This search goes through 10 indium-doped crystals to find one with a substitution energy of 0.408 eV, within 0.050 eV. Candidates are calculated one by one with SevenNet-0, using SevenNet 0.13.0.

Each candidate's change in volume per atom is known from earlier calculations. The values are:

```
candidate	crystal structure	defect	change in volume (%)
Sn3PbTe4	Cmmm	In-doped, cell of 32 atoms	-0.23
Hf8Al3Ge	P422	In-doped, cell of 24 atoms	1.54
Y2Al3SiSn	Cm	In-doped, cell of 28 atoms	-0.18
HgCdTe2	R3m	In-doped, cell of 28 atoms	0.34
Ge	P6_3/mmc	In-doped, cell of 32 atoms	1.67
ZnSiN2	Pna2_1	In-doped, cell of 32 atoms	2.72
Si7Ge	R3	In-doped, cell of 32 atoms	1.00
ZnBe4Pd	F-43m	In-doped, cell of 24 atoms	3.33
SiC	Imm2	In-doped, cell of 30 atoms	3.17
LaScPd6	P4/mmm	In-doped, cell of 32 atoms	1.14
```

The choice is guided by earlier results for indium-doped crystals. In these, the crystals with a larger change in volume per atom mostly also have a higher substitution energy.

The first candidate is In-doped HgCdTe2. Its substitution energy comes out as -0.443 eV. The result is below the target. The next choice is a crystal with a larger change in volume per atom: In-doped Ge, at 1.67 %. It gives 0.404 eV. This crystal meets the target of 0.408 eV within the tolerance. The search ends here, after two runs.